The question here is at which strain along [11-20] under uniaxial stress the transverse speed of sound of GaBP2 (R3m) comes within 0.006 km/s of 4.563 km/s. I answered it with PBEsol calculations in Quantum ESPRESSO. I can only run the calculation at the following settings: 0, +1.5, +3 and +4.5 %.

I started at +1.5 %, which gives 4.593 km/s. The value is too high. With a single run the direction is not yet clear, so I tried +4.5 % next, which gives 4.483 km/s. The linear estimate from the last two runs is about +2.3 %. I used +3 %, the nearest setting available, and it gives 4.566 km/s. I accepted this value, since it lies within the tolerance, and made no further runs.

The runs described above are listed below in chronological order.

| strain (%) | transverse speed of sound (km/s) |
|---|---|
| 1.5 | 4.593 |
| 4.5 | 4.483 |
| 3 | 4.566 |